Goal: the strain along [11-20] under uniaxial stress at which the mean nearest-neighbour distance of ZnS (R3m) reaches 2.3489 Å, within 0.0010 Å. Calculations use PET-OMat-S in UPET 0.3.1. The choice is limited to -3.6, -2.4, -1.2 and 0 %. Runs at other settings are not possible.

Starting point: −1.2 %. Result: 2.3523 Å. Current value: too high. Since stretching a crystal usually moves its atoms apart, the search moves toward −3.6 %. The run at −3.6 % gives 2.3403 Å. A straight line through the last two runs reaches the target at about −1.9 %. The nearest available setting is −2.4 %. It gives 2.3459 Å. The target 2.3489 Å lies between the results for −2.4 % and −1.2 %. These two are neighbours among the available settings. Both results are outside the tolerance. The closest is −2.4 %, at 2.3459 Å. Linear interpolation puts the target at about −1.8 %.

The table below gives every run described above, in order.

| strain (%) | mean nearest-neighbour distance (Å) |
|---|---|
| −1.2 | 2.3523 |
| −3.6 | 2.3403 |
| −2.4 | 2.3459 |